We're searching for the biaxial strain in the (110) plane that gives MgIn4HgS8 (F-43m) a volume per atom of 24.265 Å³, plus or minus 0.060 Å³, by running r2SCAN in the unnamed plane-wave code at several settings. We can only run the calculation at a fixed set of settings, namely 0, +1.5, +3 and +4.5 %.

At 0 %, the first calculation comes out at 22.958 Å³. The current value is too low. It is known that stretching a crystal usually gives it more volume. Following that, the next setting is +1.5 %, with a result of 23.365 Å³. A straight line through the last two results hits the target at roughly +4.8 %. The nearest setting to that is +4.5 %, which gives 24.249 Å³. Since this is within the tolerance of the target value, there is no need for another run.